Search over biaxial strain in the (010) plane for a target volume per atom in SrCu2N2 (P2/m)

Objective: a volume per atom of 13.537 Å³ ± 0.030 Å³ for SrCu2N2 (P2/m), reached by adjusting the biaxial strain in the (010) plane. Method: PBEsol, run in VASP 6.6.1. No settings other than -1.5, -0.75, 0, +0.75 and +1.5 % can be run.

The initial calculation is made at 0 % and returns 13.675 Å³.

Status: the value is too high. It is known that stretching a crystal usually gives it more volume. Setting -1.5 % lies on the side this indicates, and its result is 13.389 Å³.

The last two runs, joined by a straight line, point to roughly -0.72 %. Run at -0.75 %: 13.529 Å³.

This is within tolerance of the target, and the search ends.